# Setting the biaxial strain in the (110) plane so that GaP (zinc blende) has the required volume per atom

The volume per atom of GaP (zinc blende) is to be brought to 20.67 Å³, within 0.04 Å³, by choosing the biaxial strain in the (110) plane. Each run is a PBEsol calculation in VASP. Only -1, 0, +1 and +2 % may be used as settings for the runs.

At 0 % the result is 20.07 Å³. At present the value is too low. It is known that stretching a crystal usually gives it more volume, so the search moves to +1 %. This gives 20.37 Å³. Linearly, the target would lie at about +2.0 %. The closest setting available is +2 %. It gives 20.68 Å³. The result agrees with the target of 20.67 Å³ within the tolerance, so no further runs are needed.